We search for the pressure that brings the lattice parameter c of LiInO (P4/mmm) to 4.4267 Å. The tolerance is 0.0050 Å. All runs use PET-MAD-S 1.6 in UPET. We can run at 0, 2.5, 5, 7.5 and 10 GPa. No other settings are possible.

The first run, at 0 GPa, gives 4.5035 Å.

So far the result is too high. Since pressure usually shortens the lattice parameters, the next run uses 2.5 GPa. The result is 4.4758 Å.

The last two runs, joined by a straight line, hit the target near 6.9 GPa. The closest available setting is 7.5 GPa, which gives 4.4297 Å.

The result lies within the tolerance. No further runs are needed.